Goal of this workflow: a band gap of 1.534 eV (within 0.020 eV) for SiGe5N8 (R-3m), reached by adjusting the biaxial strain in the (11-20) plane. Each run is an LDA calculation in CP2K 2026.2. Structure relaxation was done in an earlier step, using PBE. The settings available for a run are 0, +0.75, +1.5 and +2.25 %, and nothing in between.

The first run, at 0 %, gives 1.961 eV. With the first run at the end of the range already too high, every remaining candidate lies on one side. The workflow picks +0.75 % and obtains 1.859 eV.

We are getting closer but are not there yet, so we continue to +1.5 % and obtain 1.723 eV. From the last two runs, a linear estimate lands at about +2.54 %. The closest setting we have is +2.25 %. There the value is 1.523 eV. Since the value is within the tolerance, the workflow stops at this point.